We want the maximum zone-centre phonon frequency without LO shift of GaIn2Sb2As (Imm2) to be 194.59 cm⁻¹, give or take 0.80 cm⁻¹. The setting we change is the biaxial strain in the (010) plane. Each run is a PET-OMat-S calculation in UPET. Only a fixed set of settings can be run: 0, +1.2, +2.4 and +3.6 %.

We start at 0 %. The result is 205.72 cm⁻¹. The first run sat at one end of the settings, and the value was too high. There is nowhere to go but the other way. So the next run uses +1.2 %, which gives 200.67 cm⁻¹. A straight line through the last two runs reaches the target at about +2.6 %. The nearest available setting is +2.4 %. It gives 195.08 cm⁻¹. The search ends here, after three runs, since this result meets the target within the tolerance.